Find the biaxial strain in the (001) plane for which the in-plane stress of Ni5Pt2IrSi8 (Pm) is 3.62 GPa, to within 0.90 GPa. The in-plane stress comes from PBEsol calculations in the unnamed code. The available settings are -2.4, -1.2, +1.2 and +2.4 %. There are no runs at any other setting.

At +2.4 %, the result is 7.97 GPa. We know that more stretching needs more tensile stress. With the current value too high, that points to +1.2 %, and the run there gives 4.23 GPa. This lies within the tolerance of the target, and the search is done.